The question was which of 10 crystals that contain calcium would reach an effective electron mass of 0.56 mₑ, to within 0.01 mₑ. To answer it, the effective electron mass was calculated for one candidate after another with PBEsol, using VASP.

Before the search, the band gap of each candidate was collected from earlier calculations:

```
candidate      structure  band gap (eV)
SrCaZr2O6          I-42m          3.772
Na3CaYS4           P-43m          2.977
Ca6As3BrCl2         P31m          1.709
Ca2NF              P-3m1          1.661
CaIn2Te4             I-4          1.047
Ca2MgSO6           Fm-3m          2.869
CaZn3SeS3           P3m1          1.661
Ca12Bi2Sb3PO3       Fmm2          0.843
Ca3MgCdO5           Imm2          2.319
Ca5S4O            I4/mmm          2.019
```

Earlier results for crystals that contain calcium showed that those with a larger band gap mostly had a larger effective electron mass, and this was used to guide the choice of candidates.

The first candidate was Ca3MgCdO5, with a calculated effective electron mass of 0.37 mₑ.

Since the result was below the target, I moved to a larger band gap and took Na3CaYS4 (2.977 eV). This gave 0.56 mₑ.

This identified the crystal that had been sought, so no more candidates were checked.